Using the unnamed code with r2SCAN, we looked for the share of Sb replaced by P at which InSb (I-4m2) attains a lattice parameter c of 6.18 Å, accepting results within 0.04 Å. Runs are available at 0, 33.3, 66.7 and 100 % and at no other settings.

Our first calculation was done at 33.3 %. It yields 6.27 Å. Since the result is too high and one run alone does not show the direction, a second run followed at 100 %. It yields 5.86 Å. The results at 33.3 % and 100 % lie on either side of the target, so 66.7 %, which lies between them, is the next setting to try. It gives 6.06 Å. The search ends without a match. Settings 33.3 % and 66.7 % are neighbours, and their results bracket the target of 6.18 Å without either falling within the tolerance. The closest is 33.3 %, with 6.27 Å. Interpolating linearly between them puts the target at roughly 48 %.